The search is for one of 16 crystals of space group R3m with a maximum zone-centre phonon frequency without LO shift of 589.33 cm⁻¹, give or take 20.00 cm⁻¹. Each candidate is calculated in turn with PBEsol in the unnamed code.

From previous calculations, the candidates have these values of bulk modulus:

| candidate | bulk modulus (GPa) |
|---|---|
| Sc2GaIn2N5 | 199.82 |
| In7Sb6As | 44.21 |
| Li4CuAuSb2 | 60.10 |
| Al4GaAs5 | 71.65 |
| In7Sb3As4 | 48.80 |
| In4SbP3 | 58.09 |
| Al2GaIn2N5 | 165.38 |
| NbWC | 273.70 |
| ZrHfC | 136.84 |
| Ga7Sb3As4 | 59.49 |
| Hf2CoCuGe2 | 149.10 |
| HfVWC2 | 253.54 |
| Al7Sb3As4 | 62.27 |
| Zn3CdSiSnO8 | 165.45 |
| AgInTe2 | 42.73 |
| TaWC | 293.03 |

Previous results give us a rule of thumb for crystals of space group R3m. When their bulk modulus is higher, their maximum zone-centre phonon frequency without LO shift is mostly higher too, and this guides the choice.

The first candidate is In4SbP3, with a maximum zone-centre phonon frequency without LO shift of 314.49 cm⁻¹. The result is below the target, so we turn to a crystal with a higher bulk modulus, namely Zn3CdSiSnO8 (165.45 GPa), which gives 747.31 cm⁻¹. On a straight line through the last two results, the target falls at a bulk modulus of about 126.26 GPa. So we try ZrHfC, the closest one left at 136.84 GPa, and get 590.20 cm⁻¹. After three runs, ZrHfC hits the target with 590.20 cm⁻¹.